## Selecting from selenium-doped crystals by change in volume per atom

Using PBEsol in the unnamed plane-wave code, we calculate the change in volume per atom of 12 selenium-doped crystals one at a time until one comes to -1.2 %, within 0.2 %. We already have the distance to the site's neighbours for each candidate from previous calculations:

| candidate | crystal structure | defect | mean distance to neighbours (Å) |
|---|---|---|---|
| CuScO2 | P6_3/mmc | Se-doped, cell of 32 atoms | 2.25 |
| Al2Ga3As5 | R3m | Se-doped, cell of 40 atoms | 2.56 |
| ZnAl2O4 | spinel | Se-doped, cell of 56 atoms | 2.16 |
| BaMn2P2 | I4/mmm | Se-doped, cell of 25 atoms | 2.34 |
| SnPbTe2 | R-3m | Se-doped, cell of 28 atoms | 3.07 |
| PdTe | NiAs type | Se-doped, cell of 32 atoms | 2.73 |
| Zn2PN3 | Cmc2_1 | Se-doped, cell of 36 atoms | 2.31 |
| Ba2IrO4 | I4/mmm | Se-doped, cell of 35 atoms | 2.40 |
| Sr2TaAlO6 | Fm-3m | Se-doped, cell of 40 atoms | 2.34 |
| InGaZnO4 | R3m | Se-doped, cell of 28 atoms | 2.15 |
| ZrTe | WC type | Se-doped, cell of 36 atoms | 2.81 |
| ZnSnAs2 | I-42d | Se-doped, cell of 32 atoms | 2.63 |

Among selenium-doped crystals, a larger distance to the site's neighbours has mostly gone together with a smaller change in volume per atom in earlier results, and we use this to choose. Our first choice is Se-doped InGaZnO4. Its change in volume per atom is 0.6 %. The value exceeds the target, so we turn to a crystal with a larger distance to the site's neighbours. For Se-doped Ba2IrO4, at 2.40 Å, the result is 4.0 %. The result for Se-doped Ba2IrO4 moved away from the target, against the rule of thumb, so the distance to the site's neighbours is evidently not all that counts. We continue the search. To bring the value down, we pick Se-doped SnPbTe2, whose distance to the site's neighbours of 3.07 Å is larger. This yields -1.1 %. This result is within the tolerance of the target value, so the search stops, having needed three runs.